The question here is at which strain along [100] under uniaxial stress the band gap of Ga3P2N (Cc) reaches 1.777 eV, within 0.020 eV. We answer it with HSE06@PBE calculations in GPAW 26.7.0. The crystal structures had been relaxed beforehand with PBEsol. The available settings are limited to 0, +1, +2 and +3 %.

Our first try is at 0 %, which gives 1.976 eV.

The first run already used a setting at one end of the range, and its result came out too high. That leaves only the settings on one side, so the next run uses +2 %, which gives 1.829 eV.

A linear estimate from the last two runs points to about +2.7 %. The nearest setting we can use is +3 %, and it gives 1.748 eV.

Here the search finds no suitable setting. Neighbours +2 % and +3 % give results on either side of 1.777 eV, and both are outside the tolerance. The best we can do is +3 %, at 1.748 eV. Interpolating in a straight line between the two results, the target would be reached at about +2.6 %.

The following table gathers every run described so far, listed in the order they were made.

```
strain (%),band gap (eV)
0,1.976
2,1.829
3,1.748
```